Which of 8 sheets that contain tungsten has a work function of 4.414 eV, within 0.030 eV? We calculate the work function one candidate at a time with PBE in VASP. The table below lists the mean nearest-neighbour distance of each candidate from earlier calculations.

| candidate | mean nearest-neighbour distance (Å) |
|---|---|
| ZrWSe2S2 | 2.51 |
| TaWO4 | 2.06 |
| ReWSn2S8 | 2.44 |
| TaW2MoSe8 | 2.56 |
| WTe2 | 2.76 |
| TaWS4 | 2.44 |
| TaWSe4 | 2.58 |
| TiWSe2S2 | 2.46 |

Among sheets that contain tungsten, a larger mean nearest-neighbour distance mostly goes with a smaller work function, according to earlier results. This guides which candidate we try.

We start with ReWSn2S8, which gives 5.656 eV. We need a lower result, so we take TaWSe4, with a larger mean nearest-neighbour distance of 2.58 Å. The calculation gives 5.375 eV. The result is too high. Next comes WTe2, whose mean nearest-neighbour distance is larger at 2.76 Å, and it yields 4.426 eV. This crystal matches the target of 4.414 eV, and the search ends.